We searched 12 crystals of three elements for a mean nearest-neighbour distance of 2.0467 Å within 0.0300 Å, calculating one candidate at a time with SevenNet-l3i5 in SevenNet 0.13.0. The known mean atomic mass of each candidate:

```
candidate  structure  mean atomic mass (u)
InAlN2         P-4m2                  42.5
Zr3SiO8         Amm2                  35.8
MgAl2C2        P-3m1                  20.5
ZrW3Si5           Cm                  87.0
CaCN2           R-3m                  20.0
MgHfO3            Cm                  50.2
Fe2Ni3Ag3       P4mm                  76.4
Mn3GaCo4      I4/mmm                  58.8
HfSnO4          Pnc2                  60.2
Pt3Te4Se2         Cm                 139.3
Ag2PdSn           Pm                 110.2
Zn2As2O7        C2/m                  35.7
```

Earlier results for crystals of three elements show that those with a higher mean atomic mass mostly have a larger mean nearest-neighbour distance, which guides the choice.

1. For Pt3Te4Se2, the first candidate, the result is 2.6240 Å.
2. Since the value is too high, we pick ZrW3Si5 with its lower mean atomic mass (87.0 u) and obtain 2.5856 Å.
3. Too high. Next is Zr3SiO8, with the lower mean atomic mass of 35.8 u, giving 1.9421 Å.
4. From a straight line through the last two points, the mean atomic mass should be near 44.1 u. We choose InAlN2, with 42.5 u, and obtain 1.9907 Å.
5. Since the value is too low, we pick Mn3GaCo4 with its higher mean atomic mass (58.8 u) and obtain 2.4461 Å.
6. A straight line through the last two results puts the target at a mean atomic mass of about 44.5 u. Closest among those left is MgHfO3 (50.2 u), which gives 2.0525 Å.

That matches 2.0467 Å within tolerance, and this crystal is the one looked for, found after six runs.